## Finding a match for a specified elastic constant C13 among crystals that contain gallium

The goal was to identify which of 14 crystals that contain gallium has an elastic constant C13 of 73.58 GPa to within 4.00 GPa. For this purpose, the elastic constant C13 was calculated with SevenNet-0 in SevenNet 0.13.0, one candidate after another. Earlier calculations provide the formation energy for each candidate, and these values are collected in the following table.

```
candidate    structure  formation energy (eV/atom)
GaBiO3             R32                       −1.42
GaIn2As2P        I-4m2                       −0.26
AlGaIn2Sb4        P3m1                       −0.13
LaGa2BiO6        P-3m1                       −2.06
Al2Ga3InSb6       P3m1                       −0.15
LaGaCd           P-6m2                       −0.50
Ga2SbAs          P-4m2                       −0.22
AlGaIn2O6        P-6m2                       −2.03
GaBiO3        P6_3/mmc                       −1.49
Zr3Ga2Cu4        P-62m                       −0.33
Ga5Sb2As2P         R3m                       −0.25
YZnGaO4            R3m                       −2.37
GaIn4Bi3As2      I-4m2                       −0.06
Ga2GeS           I-42d                       −0.31
```

The choice of candidates was guided by earlier results for crystals that contain gallium, in which a higher formation energy mostly goes together with a lower elastic constant C13. For the first candidate, Ga2GeS, we obtain an elastic constant C13 of 34.53 GPa. This is below the target, so we turned to a crystal with a lower formation energy, namely GaBiO3 (R32) (−1.42 eV/atom), which gives 108.76 GPa. The value exceeds the target, and we therefore selected LaGaCd, whose formation energy of −0.50 eV/atom is higher. Its calculation gives 40.95 GPa. With the aim of reaching 73.58 GPa, the search was guided by a rule that, together with the values computed so far, narrows the formation energy of the wanted crystal to between −1.42 eV/atom and −0.50 eV/atom. Since no candidate left untried has a formation energy in this window, the search stops at this point. In three runs, the nearest value was 40.95 GPa, found for LaGaCd.